The task is to find, among 9 crystals that contain boron, a crystal with a density of 3.5 g/cm³, to within 0.1 g/cm³, calculating one candidate at a time with r2SCAN in VASP 6.6.1. Each candidate's mean atomic mass is already available, as listed here:

```
candidate,structure,mean atomic mass (u)
BP,rock salt,20.9
KBe2BCl2O3,R32,20.8
AlInB2N4,Cm,27.4
Ga2BP3,I-4m2,40.5
Ba2HgB2O6,R-3m,53.9
InB4N5,R3m,22.8
AlIn2BP4,Cm,48.9
Ga3BSbAs3,Cm,70.8
Al3B3SbP2N3,P31m,28.3
```

For crystals that contain boron, earlier results show that the mean atomic mass and the density mostly rise together, with a higher mean atomic mass going along with a higher density, and that guides the search.

Our first pick is Al3B3SbP2N3. It comes out at 3.8 g/cm³.

The result is too high, so a crystal with a lower mean atomic mass comes next: InB4N5, with a mean atomic mass of 22.8 u. It gives 5.0 g/cm³.

That went the wrong way: InB4N5 takes us further from the target, which shows the mean atomic mass alone doesn't decide it. We keep going. We're above the target, so we pick KBe2BCl2O3, whose mean atomic mass of 20.8 u is lower. That gives 2.1 g/cm³.

Since that is too low, BP, with a higher mean atomic mass of 20.9 u, is next. Result: 3.5 g/cm³.

So the search stops here, since this crystal is the one we were after, found after four runs.